The task is to find the biaxial strain in the (0001) plane that brings the density of BiSb3Te6 (R3m) to 6.86 g/cm³. A deviation of up to 0.01 g/cm³ is accepted. We use PBE+D3(BJ) in VASP. We can compute results at -0.75, 0, +0.75 and +1.5 %, and at no other setting.

The search begins at 0 %, with a result of 6.95 g/cm³. A value that is too high calls for a change of setting. Since stretching a crystal usually lowers its density, the change went toward +0.75 %. This gave 6.91 g/cm³. Drawing a straight line through the last two results gives about +1.69 %. The run at +1.5 %, the nearest setting, yields 6.86 g/cm³. This meets the target of 6.86 g/cm³ within the tolerance. The search ends after three runs.